The target is a surface energy of 0.475 J/m², within 0.070 J/m², among 13 films that contain gallium. Each candidate's surface energy is calculated in turn with PBE in VASP. Previous calculations provide the mean nearest-neighbour distance for all candidates, as follows:

| candidate | crystal structure | film | mean nearest-neighbour distance (Å) |
|---|---|---|---|
| Ga3AlN4(11-20) | P3m1 | 8.0 Å | 1.892 |
| Al2Ga3As3P2(100) | Imm2 | 6.0 Å | 2.403 |
| Ga3AsP2(010) | Imm2 | 5.9 Å | 2.388 |
| Al2GaInN4(100) | I-4 | 9.2 Å | 1.885 |
| Ga2Ni3Sb2(110) | C2/m | 3.6 Å | 2.369 |
| GaAgSe2(110) | I-42d | 8.6 Å | 2.455 |
| Al3GaAs3P(010) | Cm | 8.0 Å | 2.411 |
| GaInAs2(11-20) | R3m | 4.2 Å | 2.489 |
| TaGaO4(010) | Pmc2_1 | 10.0 Å | 1.954 |
| Al2GaAs2P(100) | Imm2 | 8.0 Å | 2.394 |
| GaAlN2(11-20) | R3m | 9.5 Å | 1.875 |
| Ga2InN3(010) | Cm | 15.0 Å | 1.977 |
| Al2Ga2AsP3(11-20) | R3m | 3.9 Å | 2.323 |

Earlier results for films that contain gallium show that those with a larger mean nearest-neighbour distance mostly have a lower surface energy. I used this to choose the candidates.

For TaGaO4(010), the first candidate, the result is 0.313 J/m². The result is below the target, so I took Al2GaInN4(100), with a smaller mean nearest-neighbour distance of 1.885 Å. It gives 2.414 J/m². The result is above the target, so I took Ga3AlN4(11-20), with a larger mean nearest-neighbour distance of 1.892 Å. It gives 1.770 J/m². The search is done and did not find the crystal. Judging from the rule and the three runs made, it should have a mean nearest-neighbour distance between 1.892 Å and 1.954 Å, and none of the candidates not yet tried lies between those values. Of what was computed, TaGaO4(010) came closest at 0.313 J/m².